**Which of the crystals that contain sulfur has the band gap we are after**

The question was which of 13 crystals that contain sulfur has a band gap of 3.114 eV, within 0.100 eV. I calculated the band gap one candidate at a time with WC in Elk. Relaxation of the structures was done earlier, with HSE06. Here are the known values of the mean atomic mass for all the candidates.

```
candidate    structure  mean atomic mass (u)
AlCuS2           I-42d                    39
Mg3ZnS4          P-43m                    33
SnSeS       I2_12_12_1                    77
CdS           wurtzite                    72
Cd6SeS5          P-62m                    76
CuInS2           I-42d                    61
Mg3ZnSe2S2        Cmm2                    45
Al2CuAuS4          I-4                    55
GaInCu2S4          I-4                    55
Mg6SeS5          P-62m                    32
SnS2             I-42d                    61
AlAuS2           I-42d                    72
GaCuS2           I-42d                    49
```

To choose, I relied on what earlier results show for crystals that contain sulfur: where the mean atomic mass is higher, the band gap is mostly smaller.

1. Starting with GaCuS2, I got a band gap of 0.728 eV.
2. Since the result was too low, I moved to a crystal with a lower mean atomic mass, Mg6SeS5 (32 u), and got 3.180 eV.

Since this is within the tolerance, this crystal is the answer, found after two runs.